Search among films with (10-10) faces that contain chlorine for a target ionisation energy

The question was which of 10 films with (10-10) faces that contain chlorine has an ionisation energy of 6.408 eV, within 0.060 eV. We calculated the ionisation energy for one candidate at a time with HSE06@PBE in GPAW. Structure relaxation had been done in advance, with PBEsol. Values of band gap for all candidates were available from earlier calculations:

```json
[
  {"candidate": "CsRbCl2(10-10)", "crystal structure": "P-3m1", "film": "4.0 Å", "band gap (eV)": 5.69},
  {"candidate": "KTlCl2(10-10)", "crystal structure": "P-3m1", "film": "7.5 Å", "band gap (eV)": 4.64},
  {"candidate": "Ba3BrCl5(10-10)", "crystal structure": "–", "film": "14 Å, Br at the surface", "band gap (eV)": 5.71},
  {"candidate": "Ba3Cl5F(10-10)", "crystal structure": "–", "film": "14 Å, F at the surface", "band gap (eV)": 6.23},
  {"candidate": "Cs5RbCl6(10-10)", "crystal structure": "P-3m1", "film": "12.6 Å", "band gap (eV)": 4.47},
  {"candidate": "AgCl(10-10)", "crystal structure": "wurtzite", "film": "10.9 Å", "band gap (eV)": 2.78},
  {"candidate": "LiAgCl2(10-10)", "crystal structure": "R-3m", "film": "5.4 Å", "band gap (eV)": 3.99},
  {"candidate": "BaCl2(10-10)", "crystal structure": "–", "film": "14 Å, Cl at the surface", "band gap (eV)": 6.04},
  {"candidate": "Li2HCl(10-10)", "crystal structure": "R-3m", "film": "3.8 Å", "band gap (eV)": 4.34},
  {"candidate": "Ba3ICl5(10-10)", "crystal structure": "–", "film": "14 Å, I at the surface", "band gap (eV)": 4.61}
]
```

We used a trend from earlier results for films with (10-10) faces that contain chlorine: those with a larger band gap mostly have a higher ionisation energy.

A first calculation for Li2HCl(10-10) gave 6.327 eV.

Too low. The next candidate, Cs5RbCl6(10-10), had a larger band gap of 4.47 eV and came out at 6.384 eV.

This crystal met 6.408 eV, which ended the search after two runs.